### A target extinction coefficient at 589 nm among crystals of three elements

The task is to find a crystal with an extinction coefficient at 589 nm of 1.355, within 0.200, among 16 crystals of three elements. Each candidate is calculated separately with r2SCAN in VASP 6.6.1. The table below lists the band gap of each candidate, as known from earlier calculations.

```
candidate,structure,band gap (eV)
Cu2SiSe3,Cc,0.69
Ga8AgAu,C222,0.00
Al7InP8,P-3m1,0.00
LaSeO,Cmce,0.92
KCdF3,cubic perovskite,3.79
Li3NbO4,I-43m,4.46
Mn4In5Ni,P4/mmm,0.00
VAgO3,R-3,1.59
In8AgAu,C222,0.00
CaWSe4,I4_1/a,0.66
Al6AsN5,P31m,3.48
MgAs2P2,P2_1/c,0.41
Y3AlN,Pm-3m,0.00
ZrPdF6,R-3,0.00
FeRuSi4,Pmma,0.00
CdGeP2,I-42d,1.24
```

Among crystals of three elements, a larger band gap has in earlier results mostly gone together with a lower extinction coefficient at 589 nm. The search draws on this tendency. The search starts with CdGeP2. The result is 0.451. Since the value is too low, the next candidate should have a smaller band gap. For CaWSe4 (0.66 eV), the result is 1.363. This lies within the tolerance. This crystal is the one that was sought.